**Search over shear strain between [100] and [010] for a target mean nearest-neighbour distance of AlAgSb4O12 (P2/m)**

For AlAgSb4O12 (P2/m), the question was at which shear strain between [100] and [010] its mean nearest-neighbour distance would equal 1.9992 Å, within 0.0006 Å. It was answered with PBEsol calculations run in VASP. Runs were possible only at 0, +2.25, +4.5 and +6.75 %.

The first calculation was done at 0 % and gave 2.0003 Å.

Because the first run had already used an extreme setting and its value was too high, the search could only move in one direction. The next run used +2.25 %, which gave 1.9988 Å.

The result matched the target of 1.9992 Å within the tolerance, and no further runs were made.